We look for the pressure at which WMoO6 (Cmmm) has a lattice parameter b of 12.72 Å. A difference of 0.03 Å is allowed. The runs use PBEsol in Quantum ESPRESSO. Only a fixed set of settings can be used. These are 0, 5, 10 and 15 GPa.

We begin with 0 GPa and obtain 12.80 Å.
With the value too high, and knowing that pressure usually shortens the lattice parameters, we choose 10 GPa. This run gives 12.55 Å.
By a straight line through the last two runs, the target lies near 3.2 GPa. The nearest setting is 5 GPa. It yields 12.67 Å.
So none of the available settings works. The results for the neighbours 0 GPa and 5 GPa enclose 12.72 Å, yet both lie outside the tolerance. The nearer one is 5 GPa, with 12.67 Å. A straight line through both results reaches 12.72 Å near 3.1 GPa.